## MnGe (P2_13): maximum atomic spin moment as a function of biaxial strain in the (001) plane

The question addressed was at what biaxial strain in the (001) plane the maximum atomic spin moment of MnGe (P2_13) would be 2.31 μB, with a tolerance of 0.01 μB. It was answered by a series of PBE calculations in CP2K. These calculations were performed on structures relaxed in advance with PBEsol. Runs were possible only at the following settings: -1.5, -0.75, 0, +0.75 and +1.5 %.

The search began at −1.5 %, where the result was 2.26 μB.

Since the first run already lay at an end of the range and fell below the target, the remaining choices lay on a single side. The search moved to 0 %, where the result was 2.31 μB. This met the target of 2.31 μB within the tolerance, and no further runs were made.